r2SCAN calculations in the unnamed plane-wave code are used to find the biaxial strain in the (001) plane that gives AlAgSiS4 (I-4) a birefringence of -0.0084. A result within 0.0010 counts as a match. The choice of setting is limited to -0.5, 0, +0.5 and +1 %.

At 0 %, the first result is -0.0146.

The value is below the target. A second run at -0.5 % is needed to find the direction. It gives -0.0083.

The search ends here, after two runs. The result is within the tolerance.

Interpolation between the runs puts an exact value of -0.0084 at about -0.492 %.